Picking one of the crystals that contain aluminium by its effective electron mass

We search 9 crystals that contain aluminium for one with an effective electron mass of 0.083 mₑ, give or take 0.020 mₑ, running LDA in CP2K for one candidate at a time. We take structures that were relaxed beforehand with r2SCAN, not with the method of these calculations. Below, the table gives each candidate with its band gap from earlier calculations.

| candidate | band gap (eV) |
|---|---|
| ScAl2GaO6 (R3) | 4.4 |
| AlGaCu2O4 (Imm2) | 1.4 |
| GaAl3As4 (Cc) | 1.2 |
| Al2Ga2InN5 (Imm2) | 1.5 |
| LaYAl2O6 (R32) | 4.5 |
| Sc6AlGaN8 (C2) | 0.4 |
| Al5As4P (R3m) | 1.4 |
| LaScAl2O6 (P4/mmm) | 1.9 |
| Al5InN6 (P3m1) | 1.5 |

Within crystals that contain aluminium, earlier results show that a larger band gap mostly means a larger effective electron mass. The search relies on this rule for these crystals only.

Starting candidate Al2Ga2InN5. Result: 0.201 mₑ.

We need a lower value and turn to GaAl3As4, with a smaller band gap of 1.2 eV. It returns 0.092 mₑ.

This is the crystal we want, and the search ends.